The biaxial strain in the (0001) plane required for a given Fermi velocity of HfVN2 (P-6m2)

The aim is to establish the biaxial strain in the (0001) plane for which the Fermi velocity of HfVN2 (P-6m2) lies within 0.030 ×10⁵ m/s of 3.041 ×10⁵ m/s. To this end, runs at several settings were made with r2SCAN in VASP 6.6.1. It should be understood that results can be obtained solely at -1.2, 0, +1.2 and +2.4 %.

The initial run is made at +2.4 %. It gives 2.982 ×10⁵ m/s.
A value that is too low at the extreme setting used first confines the search to one side. Accordingly, the next run is made at 0 % and gives 3.258 ×10⁵ m/s.
Since the results at 0 % and +2.4 % lie on either side of the target, a setting between them, +1.2 %, is chosen next. The value obtained is 3.125 ×10⁵ m/s.
Between the adjacent settings +1.2 % and +2.4 % the result passes the target of 3.041 ×10⁵ m/s, yet neither falls within the tolerance. Interpolating linearly gives about +1.9 % as the point where the target would be reached. Of the two, +2.4 % comes closest, at 2.982 ×10⁵ m/s.